At which biaxial strain in the (10-10) plane does the band gap of Mg2SiO4 (P-3m1) come to 6.2 eV, within 0.1 eV? This is determined by calculations with HSE06+D3(BJ) in the unnamed plane-wave code. All structures were first relaxed with PBEsol and then used as input. Calculations are restricted to the settings -3, -1.5, 0, +1.5 and +3 %.

The first run, at 0 %, gives 6.6 eV.
Since the value is too high and one run does not show the trend, the next run is at +3 %. Result: 6.2 eV.
This is within tolerance of the target, and the search ends.